**ZnAlRe2Mo2 (Cm): the biaxial strain in the (100) plane that gives a chosen mean nearest-neighbour distance**

The mean nearest-neighbour distance of ZnAlRe2Mo2 (Cm) is to be brought to 2.628 Å, within 0.002 Å, by choosing the biaxial strain in the (100) plane. The calculations use VASP with PBEsol. Calculations can be done at 0, +1.2, +2.4 and +3.6 % and at no other setting.

The search begins at 0 %, with a result of 2.621 Å. It is known that stretching a crystal usually moves its atoms apart. With the current value too low, the search continues at +2.4 %, which yields 2.646 Å. The last two runs, joined by a straight line, point to about +0.7 %. At +1.2 %, the nearest setting available, the result is 2.633 Å. Since 0 % and +1.2 % are neighbours and their results bracket 2.628 Å without either falling within the tolerance, the search stops here. Of the two, +1.2 % is closer, at 2.633 Å, and a straight line between them meets the target at about +0.7 %.